## Which biaxial strain in the (0001) plane gives Si3Ge3N8 (P-6) the wanted band gap

The task is to find the biaxial strain in the (0001) plane at which Si3Ge3N8 (P-6) has a band gap of 3.19 eV, to within 0.02 eV. The calculations use PBE+D3 in CP2K 2026.2. Only the settings -2, -1, 0, +1 and +2 % are available for runs.

We start at 0 % and obtain 3.05 eV. The result falls short of the target. A second run at +2 % is needed to see the trend, and it yields 2.56 eV. A straight line through the last two points hits the target at about -0.6 %. At -1 %, the closest available, we obtain 3.20 eV. The value is close enough to the target, so the search ends after three runs.

All runs from this section are collected in the following table in the order they were carried out.

| strain (%) | band gap (eV) |
|---|---|
| 0 | 3.05 |
| 2 | 2.56 |
| -1 | 3.20 |